### Screening crystals of space group Cmc2_1 by formation energy

Among 12 crystals of space group Cmc2_1, one with a formation energy of -1.06 eV/atom, within 0.05 eV/atom, is sought. Each candidate gets a separate rev-vdW-DF2 calculation in VASP.

Earlier calculations give the volume per atom of each candidate:

```
candidate  volume per atom (Å³)
MgGeO2                     12.0
H2O                         9.7
SiP                        20.5
SnPbO2                     18.2
GeSnS2                     23.2
Ge4Se3S                    22.9
GeSnTe4                    31.0
SnTe                       32.0
SiTe                       28.2
GeSn3Se4                   26.4
ZnGeO2                     11.9
GeSnSe2                    25.7
```

Among crystals of space group Cmc2_1, earlier results link a larger volume per atom to a higher formation energy in most cases. The search uses this. The first candidate is SiP, with a formation energy of -0.14 eV/atom. Since the result lies above the target, H2O comes next, with a smaller volume per atom of 9.7 Å³. Its value is -1.06 eV/atom. The target is met by H2O, at -1.06 eV/atom, after two runs.